For WMoSi4 (P2), the question was which biaxial strain in the (010) plane would bring the mean nearest-neighbour distance to 2.52 Å, within 0.01 Å. Runs with PBEsol in VASP were made to settle it. Calculations were limited to the settings -1.6, -0.8, 0, +0.8 and +1.6 %.

At 0 %, the first calculation gave 2.56 Å. The result so far was too high. Since stretching a crystal usually moves its atoms apart, the next run used -1.6 %, which gave 2.52 Å. With the result inside the tolerance around the target of 2.52 Å, the search finished after two runs.